Which biaxial strain in the (11-20) plane gives Ti2SiGe (P-6m2) a Fermi velocity of 3.155 ×10⁵ m/s, within 0.020 ×10⁵ m/s? This is determined with LDA in CP2K. The available settings are limited to -2, -1, 0, +1 and +2 %.

The first run, at +1 %, gives 3.071 ×10⁵ m/s. This is too low, and one run does not show which way to go. A second run at +2 % gives 2.876 ×10⁵ m/s. The result moved away from the target, so 0 %, on the other side, is next: 3.114 ×10⁵ m/s. The change was in the right direction but insufficient, so -1 % is next: 3.162 ×10⁵ m/s. That is close enough to the target, so the search stops here.